The question is which strain along [001] under uniaxial stress brings the density of In2Te3 (Imm2) to 5.23 g/cm³, within 0.01 g/cm³. Calculations with PBE in VASP 6.6.1 answer it. The set of possible settings is limited to 0, +1, +2 and +3 %.

The search starts at 0 %. The result is 5.32 g/cm³.

The value so far is too high. It is known that stretching a crystal usually lowers its density. This points to +2 %. The run there gave 5.26 g/cm³.

Fitting a straight line to the last two points puts the target at about +3.0 %. The run at +3 %, the nearest option, gives 5.23 g/cm³.

This is close enough to 5.23 g/cm³. The search is complete.